The minimum direct gap of Ge (diamond) depends on the thickness of a hydrogen-capped film with (001) faces. The setting at which it reaches 1.09 eV, within 0.04 eV, is located here by calculations with PBE in Quantum ESPRESSO 7.5. Before these calculations, the structures were relaxed with a different method, PBEsol. It should be understood that results can be obtained solely at 5.7, 7.1, 8.5 and 10 Å.

The search begins at 7.1 Å, where the value obtained is 1.49 eV. This is too high. Since a single run does not show in which direction to proceed, a second run is made at 10 Å. It gives 1.09 eV. This result agrees with the target of 1.09 eV within the tolerance, and the search ends after two runs.